For NaF (rock salt), the density depends on biaxial strain in the (001) plane. Which value gives 3.00 g/cm³, within 0.01 g/cm³? PBEsol+D3(BJ) calculations in GPAW 26.7.0 decide. We may pick from -1.6, -0.8, 0, +0.8 and +1.6 %. No other setting can be run.

Run one is at 0 %. It yields 2.93 g/cm³.

Here the result is too low. It is known that stretching a crystal usually lowers its density. Following this, we try -0.8 %. It yields 2.96 g/cm³.

Draw a straight line through the last two results. It hits the target at about -1.87 %. We run the nearest setting, -1.6 %, and get 3.00 g/cm³.

It meets the tolerance. In total the search took three runs.